# Tuning of Al2S3 (R-3c) toward a target density by means of the biaxial strain in the (0001) plane

The question addressed here is which biaxial strain in the (0001) plane yields a density of 3.032 g/cm³ for Al2S3 (R-3c), within 0.010 g/cm³. It is answered by PBEsol calculations in GPAW 26.7.0. Runs can be carried out at -3, -1.5, 0, +1.5 and +3 % and at no other settings.

The search is started at 0 %, which yields 2.910 g/cm³. Because stretching a crystal usually lowers its density, and the current value is too low, the search was moved to −1.5 %. There, 2.971 g/cm³ was obtained. A linear estimate from the last two runs places the target at about −3.0 %. The calculation is therefore performed at −3 %, the closest available setting, and yields 3.034 g/cm³. The target value, 3.032 g/cm³, is thus reached within the tolerance, and the search was stopped.